**Zn (hcp): search over uniaxial strain along z for a target volume per atom**

Target for Zn (hcp): a volume per atom of 14.02 Å³, within 0.01 Å³. I change the uniaxial strain along z and calculate each setting with PBEsol in the unnamed code. The settings open to me are -3, -2.5, -2, -1.5, -1, -0.5, 0, +0.5, +1, +1.5, +2, +2.5 and +3 %, and nothing else.

At 0 % the result is 14.14 Å³.

So far the result is too high. I know that stretching a crystal usually gives it more volume, so the next setting to try was -1 %. It gave 13.99 Å³.

I picked -0.5 %, between -1 % and 0 %, because the target lies between their results. It gives 14.06 Å³.

Neither -1 % nor -0.5 % gets within tolerance of the target, although 14.02 Å³ lies between their results and they are adjacent settings. I note -1 % as the closest, with 13.99 Å³. A straight line through both results crosses 14.02 Å³ at about -0.79 %.